### Searching among crystals that contain aluminium for a particular density

Using PBEsol in VASP, I searched 11 crystals that contain aluminium for a density of 6.32 g/cm³, within 0.20 g/cm³, one calculation at a time.

I started from the known mean atomic mass of each candidate:

| candidate | mean atomic mass (u) |
|---|---|
| Al2Cu5Ag (R-3m) | 59.95 |
| Al3GaIn2Sb6 (Cm) | 92.57 |
| AlCdBiTe (R3m) | 118.99 |
| AlAg (P4/mmm) | 67.43 |
| Zr3Al3NiCu2 (P-62m) | 60.04 |
| AlGaIn4N6 (Pc) | 53.34 |
| VAlS4 (I-4) | 34.36 |
| Al6PN5 (P3m1) | 21.91 |
| Al2Pt8Te (P4/mmm) | 158.38 |
| Al6Co2Pt (Immm) | 52.76 |
| HfTiAl4C5 (R3m) | 35.85 |

Among crystals that contain aluminium, earlier results suggest that a higher mean atomic mass mostly goes with a higher density. That gave me a way to choose. I began with Al6PN5 and got 3.10 g/cm³. The value is too low, so the next candidate has a higher mean atomic mass: Al2Cu5Ag, at 59.95 u, giving 7.80 g/cm³. A linear estimate points to a mean atomic mass of roughly 47.97 u. Among the remaining crystals, Al6Co2Pt is closest at 52.76 u, and its result is 5.65 g/cm³. The result is below the target, so I picked AlGaIn4N6, whose mean atomic mass is higher at 53.34 u. It gives 6.35 g/cm³. With this, the search is over: this crystal is the one I was after.